# Screening crystals of space group P-6m2 that contain selenium for a crystal with a given formation energy

Target: a formation energy of -0.509 eV/atom, with a tolerance of 0.030 eV/atom. Candidates: 11 crystals of space group P-6m2 that contain selenium. Each is calculated in turn with r2SCAN+D3(BJ) in VASP.

The candidates and their mean nearest-neighbour distance, as found in earlier calculations, are these:

| candidate | mean nearest-neighbour distance (Å) |
|---|---|
| NbTlTe2Se2 | 2.8164 |
| In4Se3S | 2.6136 |
| GaTlTeSe | 2.6323 |
| YTaSe4 | 2.7244 |
| GeSnTeSe | 2.7299 |
| WMoSe4 | 2.5283 |
| NbMoSe2S2 | 2.4975 |
| TaWSe2S2 | 2.4979 |
| HfWTe2Se2 | 2.7084 |
| TiMoSe4 | 2.5423 |
| TaInSe4 | 2.6710 |

Earlier results for crystals of space group P-6m2 that contain selenium show that those with a larger mean nearest-neighbour distance mostly have a higher formation energy. We use this to guide the choice. We start with WMoSe4. Its formation energy comes out as -0.683 eV/atom. Because the result is too low, In4Se3S is calculated next. Its mean nearest-neighbour distance of 2.6136 Å is larger, and it yields -0.680 eV/atom. The result is below the target, which points to a crystal with a larger mean nearest-neighbour distance. For TaInSe4, with a mean nearest-neighbour distance of 2.6710 Å, the value obtained is -0.516 eV/atom. The value is within the tolerance, so the search ends with this crystal after three runs.